**Tuning the lattice parameter b of GaInSb2 (R3m) by share of Sb replaced by As**

At what share of Sb replaced by As would the lattice parameter b of GaInSb2 (R3m) reach 4.45 Å, within 0.02 Å? Calculations with PET-MAD-S 1.6 in UPET were used to find out. Only a fixed set of settings was available for the simulations: 0, 12.5, 50, 75 and 100 %.

At 100 %, the starting point, the result was 4.17 Å. Since the first run, at one end of the settings, had landed too low, the remaining candidates all lay on one side of it. The calculation at 50 % followed and returned 4.31 Å. The change was in the right direction but too small, so 0 % was tried next and gave 4.49 Å. Fitting a straight line to the last two runs gave an estimate of about 11 %. The closest available setting was 12.5 %, and it yielded 4.44 Å. That settled it. The result lay within the tolerance, and four runs had been enough.